## Finding the biaxial strain in the (010) plane that gives SnO2 (Pbcn) a wanted band gap

Using PBEsol in VASP 6.6.1, the band gap of SnO2 (Pbcn) is calculated at several values of the biaxial strain in the (010) plane until it comes to 1.07 eV, within 0.03 eV. The available settings are -2, -1, 0, +1 and +2 %. Runs at other values are not possible.

We start at 0 % and obtain 1.21 eV. The value is above the target. With a single point the direction is not yet known, so we try +1 % next and get 1.06 eV. With this, the target 1.07 eV is met within the tolerance. The search is complete. An interpolation of the runs gives about +0.93 % for exactly 1.07 eV.